The question is at which pressure the Fermi velocity of Tl (hcp) reaches 11.5 ×10⁵ m/s, within 0.1 ×10⁵ m/s. We answer it with LDA (VWN) calculations in FLEUR MaX-R8.1. The atoms sit where a prior r2SCAN relaxation put them. The settings we can actually compute are 0, 0.5, 1 and 2 GPa, and no others.

We start at 0 GPa and get 10.9 ×10⁵ m/s. The first run used a setting at the end of the range. Its result was too low. Only settings on one side remain. The next run uses 1 GPa. It gives 11.2 ×10⁵ m/s. A linear estimate through the last two runs points to about 2.00 GPa. We run the nearest setting, 2 GPa, and obtain 11.5 ×10⁵ m/s. That lands within the tolerance around the target 11.5 ×10⁵ m/s, and we stop.